This exercise finds the share of Y replaced by Sc giving YPtBi (half-Heusler) a mean nearest-neighbour distance of 2.901 Å, within 0.005 Å. All runs are r2SCAN calculations in the unnamed code. Only the settings 0, 25, 50, 75 and 100 % are available for runs.

The first run, at 50 %, gives 2.843 Å. This is too low, and one run does not show which way to go. A second run at 75 % gives 2.815 Å. The last step went the wrong way. The next run, on the other side at 25 %, gives 2.855 Å. Still on the same side of the target, we go on to 0 %. This gives 2.903 Å. This falls within the tolerance. The search is complete after four runs.